Using GPAW at the LDA level, I search 12 crystals that contain gallium for a minimum direct gap of 2.0 eV, with a tolerance of 0.1 eV, calculating one candidate at a time.

The volume per atom of each candidate is known from earlier calculations and is listed in the table below.

```
candidate,structure,volume per atom (Å³)
Ga4SbP3,P6_3mc,21.754
Ga4PN3,Imm2,13.300
GaAgO2,R-3m,11.705
Ga3AlAs4,P-4m2,22.342
Ga3AlAs4,P-43m,22.345
Ga4As3P,I-42m,21.733
GaInSe2,P-3m1,25.581
Al2GaN3,I-4m2,10.688
Al2GaBiAs2,I-4m2,24.996
AlGa2AsP2,I-4m2,20.800
GaP,P6_3/mmc,23.541
NaGaF4,R-3m,10.586
```

Since earlier results for crystals that contain gallium mostly pair a larger volume per atom with a smaller minimum direct gap, I use the volume per atom to pick which candidate to try.

The first candidate is Ga3AlAs4 (P-4m2), for which I obtain 0.8 eV. The value lies below the target, so I select AlGa2AsP2, with a smaller volume per atom of 20.800 Å³. I find 1.4 eV. Too low. A crystal with a smaller volume per atom comes next, namely Ga4PN3 at 13.300 Å³, which gives 0.3 eV. With Ga4PN3, the value moved away from the target. Evidently the volume per atom is not the only factor at play. With the result below the target, I move to NaGaF4, whose volume per atom of 10.586 Å³ is smaller. The calculation gives 4.8 eV. A straight line through the last two results puts the target at a volume per atom of about 12.275 Å³. Of the remaining candidates, GaAgO2 (11.705 Å³) comes closest and gives 2.0 eV. This crystal matches the target of 2.0 eV within the tolerance, so it is the one I was looking for. The search took five runs.